We want to find the thickness of a hydrogen-capped film with (11-20) faces at which Ge3Sn (R3m) has a minimum direct gap of 0.45 eV, to within 0.05 eV, using PBE in GPAW. The settings open to us are 6.4, 8.5, 10.6 and 12.7 Å, and no runs are possible in between.

The search begins at 8.5 Å, where the value is 0.72 eV. Since the value is too high and one point alone gives no direction, we try 12.7 Å next, which yields 0.24 eV.

The target falls between the values at 8.5 Å and 12.7 Å. A run at 10.6 Å, in between, yields 0.44 eV. This meets the tolerance, and the search is finished.